Task: find the thickness of a film with (110) faces at which the ionisation energy of MgVO3 (Cmcm) reaches 5.723 eV, within 0.009 eV. Calculations use HSE06 in the unnamed code. The run grid is fixed at 4.7, 9.3, 14 and 18.6 Å. Points between these settings cannot be run.

Start at 14 Å. Result: 5.750 eV. The value is above target. To find the direction, we run at 4.7 Å. Result: 6.007 eV. Wrong way. Switching to 18.6 Å gives 5.727 eV. The result is close enough to 5.723 eV. The search ends here, after three runs.